At what strain along [001] under uniaxial stress does the mean nearest-neighbour distance of Ti5CN4 (Immm) come to 2.112 Å, within 0.001 Å? Calculations with CHGNet 0.3.0 in the chgnet package provide the answer. I could run the calculations only at the following settings: -2.4, -1.6, -0.8 and 0 %.

At -0.8 %, the first calculation yielded 2.119 Å.

The last result was too high, and because stretching a crystal usually moves its atoms apart, the following run used -2.4 %. It returned 2.112 Å.

This is within the tolerance, so the search ended there after two runs.